For C (diamond), the biaxial strain in the (001) plane is sought that gives an isotopically pure lattice thermal conductivity at 300 K of 2757.21 W/(m K), with a tolerance of 40.00 W/(m K). All runs use PET-MAD-S 1.6 in UPET. No setting other than -2, -1, 0, +1 and +2 % can be used in the runs.

Starting at 0 %, the calculation yields 3122.97 W/(m K). With the result above the target and only one point available, a probe at +2 % follows and yields 2680.73 W/(m K). Bracket: 0 % to +2 %. Next run at +1 %, within the bracket: 2891.25 W/(m K). The target of 2757.21 W/(m K) falls between the results for +1 % and +2 %, which are neighbouring settings, and no available setting lies between them. Both results miss the tolerance. The better of the two is +2 %, with 2680.73 W/(m K), and a straight-line estimate puts the target at about +1.6 %.